Which of 11 crystals that contain oxygen has a Young's modulus of 132.80 GPa, within 8.00 GPa? The Young's modulus is calculated with SevenNet-l3i5 in SevenNet 0.13.0, one candidate at a time.

Previous calculations have established the formation energy of all the candidates, which are summarised in the table below.

| candidate | structure | formation energy (eV/atom) |
|---|---|---|
| CdAl2O4 | Imma | -2.253 |
| Sr2TiPbO6 | P4mm | -2.375 |
| Li2TaNbO6 | R3 | -2.591 |
| AlGa3Pb2O8 | P1 | -1.875 |
| K2NaLiTa4O12 | Amm2 | -2.654 |
| La2ScGaO6 | C2/m | -3.094 |
| Zn4CdCuO6 | Cm | -1.147 |
| Hf2SiSnO8 | P-1 | -2.731 |
| ScZnInO4 | R3m | -2.177 |
| ZnSiO3 | R3c | -1.991 |
| MgZn6CdO8 | Cm | -1.521 |

Earlier results for crystals that contain oxygen show that those with a higher formation energy mostly have a lower Young's modulus, and this guides the choice among the candidates.

The first candidate is Sr2TiPbO6, whose Young's modulus comes out as 75.25 GPa. Since the value is too low, the next candidate should have a lower formation energy. K2NaLiTa4O12, with -2.654 eV/atom, gives 208.73 GPa. A linear estimate from the last two results gives a formation energy of about -2.495 eV/atom. Li2TaNbO6 is nearest among those left. Its formation energy is -2.591 eV/atom, and it gives 140.70 GPa. That matches the target of 132.80 GPa, so this crystal is the one being looked for.